We ask at which biaxial strain in the (110) plane the band gap of MnSe (I-4m2) reaches 1.24 eV, within 0.01 eV, and answer this with calculations using PBE in GPAW. We restrict the runs to -3.6, -2.4, -1.2 and 0 %, and no intermediate settings are computed.

The first run, at 0 %, gives 1.28 eV.

With the first run at the edge of the range and its value too high, every remaining candidate lies on one side. The search turns to -1.2 % and obtains 1.24 eV. This meets the target of 1.24 eV within the tolerance, so no further runs are needed.